Ge2SnSe3 (C2/m): setting the density by varying the pressure

The aim is to find the pressure that brings the density of Ge2SnSe3 (C2/m) to 6.17 g/cm³, with a tolerance of 0.03 g/cm³. Runs were done with PBE in CP2K. Calculations can be carried out at 0, 1.5, 3 and 6 GPa only.

The first run, at 0 GPa, gives 5.62 g/cm³.

The value so far is too low. Since pressure raises the density, the next run uses 1.5 GPa, which gives 5.78 g/cm³.

A straight line through the last two runs reaches the target at about 5.2 GPa. The nearest available setting is 6 GPa, which gives 6.17 g/cm³.

That lies within the tolerance, and no further runs were needed.

All runs described above are listed below in the order in which they were carried out.

```
pressure (GPa)  density (g/cm³)
0                          5.62
1.5                        5.78
6                          6.17
```